# Exercise: screening crystals of three elements for a chosen mean nearest-neighbour distance

Among 15 crystals of three elements, which one has a mean nearest-neighbour distance of 1.88 Å, within 0.04 Å? I find out with PW91 calculations in SIESTA 5.4.2, one crystal at a time. The mean atomic mass of each candidate is already known and listed below.

| candidate | structure | mean atomic mass (u) |
|---|---|---|
| ScInO3 | R32 | 41.55 |
| MgZn3O4 | Amm2 | 35.56 |
| Cd5SeS4 | R3m | 76.93 |
| GaInO3 | R3c | 46.51 |
| Ga2InP3 | Cmc2_1 | 57.86 |
| Al2NiRu | I4/mmm | 53.43 |
| YIn3N4 | Cmmm | 61.17 |
| MgSiN2 | P-6m2 | 20.10 |
| Ba2TiO4 | I4/mmm | 55.22 |
| Ag2AuSn | Pmm2 | 132.85 |
| Al2CoRh | C2/m | 53.95 |
| SiSn2Pb5 | R3m | 162.69 |
| TiAlC2 | R-3m | 24.72 |
| Ba2ZrO4 | I4/mmm | 61.41 |
| HfNiSi | half-Heusler | 88.42 |

Earlier results for crystals of three elements show that those with a higher mean atomic mass mostly have a larger mean nearest-neighbour distance. I use this to choose the next candidate.

I begin the search with SiSn2Pb5 and obtain 2.88 Å. I need a lower value, so I go to a crystal with a lower mean atomic mass. For ScInO3, with 41.55 u, I get 2.12 Å. Too high. The next candidate should have a lower mean atomic mass, so I pick MgSiN2 (20.10 u), which gives 1.89 Å. So this crystal is the one I wanted, and I stop here.